# A search for a given refractive index among crystals that contain oxygen

The goal is a refractive index of 1.6, within 0.1. There are 11 crystals that contain oxygen to choose from, and each is calculated with r2SCAN+D3(BJ)-ATM in the unnamed code only when needed.

Known from earlier calculations, the band gap of each candidate is given in the following table.

| candidate | structure | band gap (eV) |
|---|---|---|
| TiSnO4 | I4_1md | 2.2 |
| LaAlO3 | R-3c | 4.4 |
| Ba2ZrTiO6 | Fm-3m | 2.8 |
| SrTiO3 | cubic perovskite | 2.3 |
| ScAlO3 | R-3c | 4.5 |
| Ba2TiSnO6 | Fm-3m | 3.4 |
| SiO2 | P3_221 | 6.7 |
| SnO2 | P3_221 | 2.3 |
| TiO2 | rutile | 2.2 |
| AlAgO2 | P6_3/mmc | 1.9 |
| BaTiO3 | R3m | 2.8 |

The choice is guided by earlier results for crystals that contain oxygen, where a lower refractive index is mostly found together with a larger band gap.

The first candidate is Ba2TiSnO6, with a refractive index of 2.2.

That is too high, so the next candidate should have a larger band gap: ScAlO3, with 4.5 eV. It gives 2.1.

Too high. A larger band gap is needed, so SiO2 (6.7 eV) is next, giving 1.6.

That is within the tolerance, so this crystal is the answer, found after three runs.